The task: among 12 crystals of four elements, find one with a band gap of 1.096 eV, give or take 0.090 eV. Each candidate is calculated separately with PBEsol+D3, using SIESTA 5.4.2. All crystal structures were first relaxed with PBE, and the calculations were then done on those structures. The table below gives the mean atomic mass of each candidate, which is known beforehand.

| candidate | structure | mean atomic mass (u) |
|---|---|---|
| Al2Ga2P3N | Fmm2 | 38 |
| AlGa2SbAs2 | Cm | 73 |
| Zn4SiGeO8 | I-4 | 35 |
| AlGa2AsP2 | P3m1 | 51 |
| Al2In4As5P | P1 | 77 |
| Rb2CaMgF6 | Fm-3m | 35 |
| AlB5P5N | P31m | 21 |
| Al2GaPN2 | P2_1 | 30 |
| Al2Ga2P3N | C2 | 38 |
| MgZn4SeS4 | R3m | 49 |
| Mg2ZnCdO4 | P3m1 | 36 |
| ZnCdTeSe | Pm | 96 |

Earlier results for crystals of four elements show that those with a higher mean atomic mass mostly have a smaller band gap. We use this to guide the choice. As a first try we take Zn4SiGeO8. The calculated band gap is 2.224 eV. Too high a result points to a higher mean atomic mass, and AlGa2AsP2, at 51 u, is calculated next, yielding 1.138 eV. This crystal meets the target, and we have found it after two runs.